The target here is an in-plane stress of -0.715 GPa for CdHgPCl (Pmm2), accepted within 0.100 GPa. Runs at different values of the biaxial strain in the (010) plane are calculated with PBE in VASP until one meets it. The set of settings for which runs can be carried out is fixed to -2.4, -1.2, +1.2 and +2.4 %.

The starting point is +2.4 %, and the result there is 1.127 GPa. The next setting follows from the fact that more stretching needs more tensile stress. Since the value so far is too high, the run is made at +1.2 %, and the result is 0.610 GPa.

From the last two runs, a linear estimate puts the target at about -1.9 %. The run is made at -2.4 %, the nearest available setting, and gives -1.473 GPa. A straight line through the last two runs reaches the target at about -1.1 %. The nearest available setting is -1.2 %, which gives -0.702 GPa. The search is complete after four runs, because this value is within the tolerance.